Target: a volume per atom of 13.54 Å³ for Ta2N (P-31m), within 0.01 Å³. The setting varied is strain along [0001] under uniaxial stress, and each run is carried out with PBE in VASP. Only the settings -1.2, 0, +1.2 and +2.4 % are available for runs in this workflow.

The first run, at 0 %, gives 13.49 Å³. Because stretching a crystal usually gives it more volume and the current value is too low, the workflow selects +1.2 % as the next setting. It returns 13.54 Å³. With this value inside the tolerance, the workflow finishes.